Among 13 crystals that contain aluminium, I looked for one with a minimum direct gap of 1.16 eV, within 0.07 eV. I calculated the minimum direct gap with PBEsol in VASP, one candidate at a time. Here are the candidates with their mean nearest-neighbour distance, as found in earlier calculations:

```
candidate           mean nearest-neighbour distance (Å)
ZrAl2O5 (Cmcm)                                     1.89
AlGa5As3P3 (Pmm2)                                  2.40
ScAlN2 (Pna2_1)                                    1.93
Al4CdAs4S (R3m)                                    2.43
AlGa3As2P2 (P-4m2)                                 2.40
AlGa4N5 (R-3m)                                     2.09
AlGa3As3P (Amm2)                                   2.41
TaAlGe2O6 (Fm-3m)                                  2.04
YAl2BN4 (Pm)                                       1.71
AlAuTe2 (I-42d)                                    2.66
La2ScAlS6 (P4/mmm)                                 2.52
Al2Ga3As5 (Imm2)                                   2.45
Al7SbAs6 (I-4m2)                                   2.48
```

The choice of candidates follows earlier results for crystals that contain aluminium: there, those whose mean nearest-neighbour distance is larger mostly have a minimum direct gap that is smaller.

1. I started with AlGa3As3P, whose minimum direct gap came out as 0.87 eV.
2. The result was below the target, so the next run was AlGa3As2P2, with its smaller mean nearest-neighbour distance of 2.40 Å. It gave 1.15 eV.

The value is close enough to 1.16 eV, so this crystal is the one I wanted, found after two runs.